Setting the Drude plasma energy of LaS (rock salt) through the choice of biaxial strain in the (001) plane

Target: a Drude plasma energy of 5.98 eV for LaS (rock salt), give or take 0.02 eV. The setting to find is the biaxial strain in the (001) plane. Calculations are done with PBEsol in GPAW. The available settings are -2, -1, 0, +1 and +2 %. There are no runs at any other setting.

First run, at 0 %: 5.92 eV. Too low, and one run alone gives no direction. At −1 % the result is 5.99 eV. That is within the tolerance, so the search stops here. If we interpolate between runs, the value 5.98 eV falls at about −0.86 %.